I have 14 crystals that contain sodium to choose from, and I want one with a transverse speed of sound of 2.6 km/s within 0.1 km/s. I compute the transverse speed of sound for one candidate at a time, with PBE in Quantum ESPRESSO 7.5.

The table below gives the mean nearest-neighbour distance of each candidate, as known from earlier calculations.

| candidate | structure | mean nearest-neighbour distance (Å) |
|---|---|---|
| NaLaBiI | P4/mmm | 3.291 |
| Na4Br3F | Pm-3m | 2.916 |
| NaPt2 | cubic Laves | 2.832 |
| NaNbO3 | R3c | 2.001 |
| Na4H3Cl | Pm-3m | 2.612 |
| Na2HCl | R-3m | 2.628 |
| Na2LiAlF6 | Fm-3m | 2.019 |
| NaBr | rock salt | 3.020 |
| KNaNbSbO6 | F-43m | 2.158 |
| NaCl | rock salt | 2.851 |
| Na2TaNbO6 | P4/mmm | 2.150 |
| NaLi3H4 | Pm-3m | 2.142 |
| Na2S | antifluorite | 2.842 |
| Na2HF | P4/mmm | 2.380 |

Earlier results for crystals that contain sodium indicate that the transverse speed of sound tends to be lower when the mean nearest-neighbour distance is larger, so I chose candidates with this in mind. First I calculated Na2HF, and the transverse speed of sound is 3.4 km/s. Since the result is too high, I moved to Na2HCl, whose mean nearest-neighbour distance is larger at 2.628 Å. The result is 2.6 km/s. This is the crystal I was looking for, so the search ends after two runs.